At which biaxial strain in the (0001) plane does the strain normal to the plane of TiMo3CN3 (P3m1) reach -1.0 %, within 0.1 %? We answer this with PET-OMAD-S calculations in UPET. Calculations can be done at -1.6, -0.8, +0.8 and +1.6 % only.

We start at -0.8 %. The result is 0.5 %.

The current result is too high. It is known that a crystal that is stretched in a plane usually gets thinner across it. This points to +1.6 %, which gives -0.9 %. The target is met within the tolerance, and the search is complete.